## Dependence of the mean nearest-neighbour distance of SrZnCuGe2 (I-4m2) on biaxial strain in the (001) plane

Calculations with PBEsol, performed in Quantum ESPRESSO 7.5, were used to establish at which biaxial strain in the (001) plane the mean nearest-neighbour distance of SrZnCuGe2 (I-4m2) came to 2.661 Å within a tolerance of 0.001 Å. The calculations were restricted to -0.75, 0, +0.75 and +1.5 %, and no other settings were available.

The initial setting was 0 %, for which 2.651 Å was obtained. The current value was too low, and because stretching a crystal usually moves its atoms apart, the search turned to the side this implied. At +0.75 % the result was 2.661 Å. As this was within the tolerance, the search stopped at that point.